# Tuning the mean nearest-neighbour distance of BaNi2GeAs (C2/m) by strain along [010] under uniaxial stress

The aim was to find the strain along [010] under uniaxial stress at which the mean nearest-neighbour distance of BaNi2GeAs (C2/m) reached 2.531 Å, within 0.001 Å. This was done with PBEsol calculations in VASP. The calculations were restricted to the settings -2, -1, 0, +1 and +2 %, and no other values were accessible.

The search began at -1 %, which gave 2.521 Å. The value was too low. Since one run alone did not show which way to go, a second run followed at -2 %, giving 2.531 Å. The search was therefore finished, having reached 2.531 Å within the tolerance.